This report covers a search among 14 films that contain cobalt for a maximum atomic spin moment of 2.587 μB within 0.100 μB. Each candidate is calculated separately with PBE in Quantum ESPRESSO 7.5. For each candidate, the density of states near the Fermi level from earlier calculations is as follows.

\begin{tabular}{lrrr}
\hline
candidate & crystal structure & film & DOS within 0.2 eV of the Fermi level (states/eV per atom) \\
\hline
Al2CoAg(110) & P4/mmm & 4.1 Å & 0.65 \\
FeCo2(0001) & P-3m1 & 18.5 Å & 1.17 \\
Co3Ni2Si5(110) & – & 10 Å, Ni at the surface & 0.67 \\
SrCo2SeC(100) & I4mm & 5.4 Å & 0.63 \\
LiCoO2(110) & P4/mmm & 4.2 Å & 0.62 \\
BaCoNiAs2(100) & I-4m2 & 6.1 Å & 0.55 \\
CoRh(10-10) & R-3m & 3.8 Å & 1.58 \\
Mn2Fe3Co5(010) & – & 10 Å, Mn at the surface & 0.92 \\
VAlCoCu(110) & P4mm & 7.8 Å & 0.82 \\
CoPd(11-20) & R-3m & 9.4 Å & 1.26 \\
Fe4Co(0001) & R-3m & 4.1 Å & 0.84 \\
Zr2Al3Co3(100) & – & 8 Å, Co at the surface & 1.03 \\
Co3W(0001) & P6\_3/mmc & 4.1 Å & 1.17 \\
ZnCo(10-10) & P6/mmm & 11.3 Å & 0.84 \\
\hline
\end{tabular}

Guiding rule, from earlier results for films that contain cobalt: the density of states near the Fermi level and the maximum atomic spin moment mostly rise together, so a higher density of states near the Fermi level points to a larger maximum atomic spin moment.

Run 1: ZnCo(10-10), 1.512 μB.

This is too low, so a crystal with a higher density of states near the Fermi level is next: FeCo2(0001), with 1.17 states/eV per atom. It gives 2.535 μB.

That matches the target of 2.587 μB, so this crystal is the one sought. The search is complete after two runs.